Finding the strain along [001] under uniaxial stress at which Ca3Al2N4 (C2/c) reaches a set minimum direct gap

Task: set the strain along [001] under uniaxial stress so that the minimum direct gap of Ca3Al2N4 (C2/c) is 4.043 eV, within 0.009 eV. Method: HSE06@PBE. Program: GPAW. The structures used here come from a relaxation with PBE. That step came first. Runs are possible only at -2, -1, 0, +1 and +2 %.

Start at 0 %. The run gives 3.996 eV. The value so far is too low. A second run follows at +1 %, to see which way to go. Result: 4.040 eV. This is close enough. The search stops.